I wanted to find the biaxial strain in the (0001) plane at which the volume per atom of Ge (P6_3/mmc) reaches 23.7 Å³, within 0.1 Å³, using PBEsol calculations in VASP. My runs are restricted to a fixed set of settings, namely -2.4, -1.2, 0, +1.2 and +2.4 %.

I started at 0 % and obtained 22.8 Å³. So far the result is too low. It is known that stretching a crystal usually gives it more volume. On that basis I continued with +2.4 %, which gave 23.7 Å³. The result lies within the tolerance of the target, so no further runs are needed.